**What biaxial strain in the (001) plane gives In2AsP (P-4m2) the density we want?**

At which biaxial strain in the (001) plane does the density of In2AsP (P-4m2) reach 5.07 g/cm³, give or take 0.01 g/cm³? Calculations with r2SCAN in the unnamed plane-wave code can answer that. Only -2.4, -1.2, 0, +1.2 and +2.4 % are available as settings for the runs.

The first run, at +1.2 %, gives 5.09 g/cm³.

Physics gives a clear hint here, since stretching a crystal usually lowers its density. As the value so far is too high, the next step is +2.4 %, which yields 5.04 g/cm³.

The search ends without a match. Settings +1.2 % and +2.4 % sit next to each other and bracket the target of 5.07 g/cm³, but both results miss it by more than the tolerance. Of the two, +1.2 % comes closer, with 5.09 g/cm³. Drawing a straight line between them puts the target at roughly +1.7 %.